### A search over thickness of a film with (110) faces for the wanted band gap of HfSiO4 (I4_1/amd)

Take HfSiO4 (I4_1/amd). We change its thickness of a film with (110) faces until the band gap is 4.34 eV, within 0.03 eV. The calculations are PW91, done in VASP. Before these calculations, the crystal structures had been relaxed. The method for that was PBEsol. There are runs at 4.6, 7, 9.3 and 11.6 Å. Those are the only settings we can use.

The first run is at 9.3 Å. It gives 4.53 eV.

The value is above the target. We do not yet know the direction, so the next run is at 11.6 Å. That gives 4.62 eV.

The value moved away from the target. We switch direction and run at 7 Å. That gives 4.33 eV.

That is close enough to the target. The search took three runs.